The aim is to find the biaxial strain in the (001) plane that brings the band gap of Si3C5 (P-43m) to 1.275 eV, to within 0.010 eV. Calculations use PBE+D3 in CP2K. Any run has to use one of -2.25, -1.5, -0.75 and 0 %.

The first run, at 0 %, gives 1.443 eV.

Starting from an extreme setting left just one direction open once the first value proved too high. Next in line is −1.5 %, which yields 1.271 eV.

That is close enough to the target of 1.275 eV, and the search stops here.